Calculations with vdW-DF in SIESTA are used to find at which biaxial strain in the (10-10) plane the in-plane stress of Ti (hcp) equals 3.9 GPa, within 0.4 GPa. Calculations are available only at -2.4, -1.2, +1.2 and +2.4 %.

The calculation at -2.4 %, the first in the series, gives -4.0 GPa. The value found up to this point is too low. More stretching needs more tensile stress, so the search moves to +1.2 %, where the result is 2.0 GPa. On a straight line through the last two runs, the target falls at roughly +2.3 %. The next run is therefore at +2.4 %, which gives 4.0 GPa. That is close enough to the target of 3.9 GPa, and the search stops here.